We determine the biaxial strain in the (11-20) plane at which AuSbTe2 (R3m) attains a volume per atom of 26.774 Å³ to within 0.050 Å³, using PBE in VASP. The accessible settings are restricted to -4.5, -3, -1.5 and 0 %.

The first run, at 0 %, gives 27.840 Å³. The value obtained so far is too high. It is known that stretching a crystal usually gives it more volume, so the search moves to -1.5 % and obtains 27.462 Å³. A linear estimate from the last two points places the target near -4.2 %. We run the closest setting, -4.5 %, and obtain 26.750 Å³. The result is close enough to the target of 26.774 Å³, so no further runs are needed.